For 12 crystals of four elements, PBE calculations in CP2K determine the effective hole mass one crystal at a time until one matches 1.1 mₑ within 0.1 mₑ. The following table lists the band gap for each candidate, taken from earlier calculations.

```
candidate            band gap (eV)
Sc3GaIn2N6 (Cm)               1.65
Sr3HfSn2O9 (P4/mmm)           1.45
LaLuY2O6 (P3m1)               3.96
BaCaTi2O6 (R3m)               2.47
Sc4AlInN6 (C2)                1.08
LaAl2BiO6 (P-3m1)             2.17
NaLi7HfO6 (P1)                4.66
Zn3CdTeSe3 (Pmm2)             0.68
Al6SbAs3P2 (Cm)               1.06
Al2InAsP2 (Cm)                1.59
SiGe3Pb4C8 (I-4m2)            1.07
BaCaHf2O6 (Fm-3m)             3.62
```

Among crystals of four elements, a larger band gap mostly goes with a larger effective hole mass, according to earlier results. The search uses this to pick candidates.

The search begins with BaCaTi2O6, which gives 1.3 mₑ. The result exceeds the target. We pick LaAl2BiO6, with a smaller band gap of 2.17 eV, and obtain 1.8 mₑ. The rule of thumb fails for LaAl2BiO6, whose result moves away from the target. Other factors besides the band gap matter. Since the value is too high, we move to a smaller band gap and calculate Al6SbAs3P2 (1.06 eV), which yields 0.3 mₑ. A straight line through the last two results puts the target at a band gap of about 1.65 eV. Among the remaining candidates, Sc3GaIn2N6 comes nearest (1.65 eV), and it gives 1.1 mₑ. This crystal meets the target, and the search ends.